## Searching crystals of space group R3m that contain phosphorus for a given Debye temperature

I ask which of 13 crystals of space group R3m that contain phosphorus has a Debye temperature of 387 K, within 7 K, and calculate the Debye temperature for one candidate at a time with PBEsol in the unnamed code.

I list the candidates with their mean atomic mass, which is known in advance.

| candidate | mean atomic mass (u) |
|---|---|
| Al4GaAsP4 | 37.65 |
| Al5As3P2 | 42.16 |
| GaInAsP | 72.61 |
| Al3In2AsP4 | 50.94 |
| AlGa2In2P5 | 55.09 |
| Al3Ga2AsP4 | 41.92 |
| AlIn4As2P3 | 72.90 |
| GaIn6P7 | 69.68 |
| Al2Ga3SbP4 | 50.88 |
| AlGa4As2P3 | 54.86 |
| NbVPC | 46.71 |
| GaIn4P5 | 68.39 |
| Al7Sb2As2P3 | 48.23 |

In earlier results for crystals of space group R3m that contain phosphorus, crystals with a higher mean atomic mass mostly had a lower Debye temperature. I rely on this when picking the next candidate.

I start with AlGa2In2P5 and obtain 371 K.

That is too low, so I turn to a crystal with a lower mean atomic mass: Al3In2AsP4, whose mean atomic mass is 50.94 u. It gives 375 K.

A linear estimate from the last two results places the target near a mean atomic mass of 38.49 u. The closest remaining candidate is Al4GaAsP4 (37.65 u). It gives 469 K.

From the last two results, a straight line points to a mean atomic mass of about 49.24 u. I take Al7Sb2As2P3, whose mean atomic mass of 48.23 u is the closest remaining, and get 384 K.

This is the crystal I was looking for.